### Finding the biaxial strain in its plane at which TeI (single layer) reaches a target ionisation energy

At what biaxial strain in its plane is the ionisation energy of TeI (single layer) 5.315 eV, to within 0.006 eV? We find out with WC calculations in GPAW 26.7.0. These calculations use structures relaxed earlier with PBEsol. Runs are possible only at -1.5, -0.75, 0, +0.75 and +1.5 %.

The first try uses 0 % and yields 5.367 eV. The value lies above the target, and a single point gives no direction. We therefore try +1.5 % and get 5.428 eV.

The last two runs, joined by a straight line, point to about -1.28 %. The next run, at -1.5 %, the nearest available setting, gives 5.318 eV. This meets the target of 5.315 eV within the tolerance, and the search stops.